Biaxial strain in the (001) plane needed to reach a target in-plane stress in ZnSe (zinc blende)

We look for the biaxial strain in the (001) plane at which the in-plane stress of ZnSe (zinc blende) equals 0.845 GPa, allowing a tolerance of 0.100 GPa. The answer comes from calculations with PBE in GPAW. For this question, results exist at -1.5, -0.75, +0.75 and +1.5 % only.

At -1.5 %, the starting point, the result is -1.164 GPa.

Because more stretching needs more tensile stress, a result that is too low tells us which side to search on. The next run uses +0.75 % and gives 0.547 GPa.

The last step went the right way but not far enough, so the next run goes further, to +1.5 %. It gives 1.067 GPa.

Here the target falls in a gap. The results for the neighbouring settings +0.75 % and +1.5 % lie on either side of 0.845 GPa, and neither is within the tolerance. The nearest is +1.5 %, which gives 1.067 GPa. A linear estimate between the two places the target at roughly +1.18 %.

The table below lists every run described above, in the order in which it was carried out.

| strain (%) | in-plane stress (GPa) |
|---|---|
| -1.5 | -1.164 |
| 0.75 | 0.547 |
| 1.5 | 1.067 |